For TiO2 (Fd-3m), the biaxial strain in the (001) plane that gives a strain normal to the plane of 1.63 % within 0.40 % is determined with PBE+U, using SIESTA 5.4.2. Runs are restricted to -2.4, -1.2, +1.2 and +2.4 %.

The first run, at +1.2 %, gives −1.91 %. The value obtained so far is too low. Since a crystal that is stretched in a plane usually gets thinner across it, −1.2 % was run next, and 1.89 % was obtained. The target of 1.63 % is thereby met within the tolerance. No further runs are needed.